# Search over pressure for a target maximum zone-centre phonon frequency without LO shift of InSe (P6_3/mmc)

It is to be determined at which pressure the maximum zone-centre phonon frequency without LO shift of InSe (P6_3/mmc) is 232.16 cm⁻¹, with a tolerance of 0.60 cm⁻¹. PBE+D4 calculations in CP2K are used for this. For this question, results can be obtained at 0, 0.5, 1, 1.5 and 2 GPa only.

A first run was made at 0 GPa, giving 226.40 cm⁻¹.

Since the first run, at an extreme setting, gave a value that was too low, the settings on one side only are left. The next run is made with 1 GPa, giving 231.77 cm⁻¹. The tolerance is met, so the search is ended here.